Here we're looking for the biaxial strain in the (0001) plane that gives PtRh5B6 (R32) a volume per atom of 10.092 Å³, within 0.004 Å³. The calculations are done with PBEsol in Quantum ESPRESSO 7.5. We can only run it at -1, -0.5, 0, +0.5 and +1 %, so those are the settings to pick from.

First try: +0.5 %, which gives 10.124 Å³. The value so far is too high, and we know that stretching a crystal usually gives it more volume. That points us to 0 %, which gives 10.101 Å³. The last step helped but fell short. Going on to -0.5 %, we get 10.079 Å³. The target of 10.092 Å³ lies between the results for -0.5 % and 0 %, which are neighbouring settings, but neither one is within the tolerance. The closer of the two is 0 %, at 10.101 Å³. A straight line between the two results would hit the target at about -0.20 %.

Here is the whole sequence of runs, first to last.

\begin{tabular}{lr}
\hline
strain (\%) & volume per atom (Å³) \\
\hline
0.5 & 10.124 \\
0 & 10.101 \\
-0.5 & 10.079 \\
\hline
\end{tabular}